### A target elastic constant C44 among crystals that contain vanadium

The task is to find, among 10 crystals that contain vanadium, a crystal with an elastic constant C44 of 186.56 GPa, to within 5.00 GPa. Each candidate is calculated separately with PET-OMAD-S in UPET 0.3.1.

For each candidate the volume per atom is already known from previous calculations, as shown below.

```
candidate           volume per atom (Å³)
VRuN (P4/nmm)                     10.208
VW2N3 (R32)                        9.552
VSi5C6 (P-4m2)                    10.533
Ta4NbVN6 (P-6)                    10.914
V2Mo (cubic Laves)                13.777
TaVN (P4/nmm)                     11.333
VSiC2 (P6_3mc)                    10.857
Ti3V3GaGe (R3)                    14.252
V6AsN2 (P312)                     12.024
V2WC3 (P-62c)                      9.413
```

The search is guided by earlier results for crystals that contain vanadium: where the volume per atom is larger, the elastic constant C44 is mostly lower.

Starting with VSi5C6, we get 127.72 GPa.

The value is too low. V2WC3, with a smaller volume per atom of 9.413 Å³, comes next and gives 186.69 GPa.

This crystal meets the target of 186.56 GPa, and the search stops here.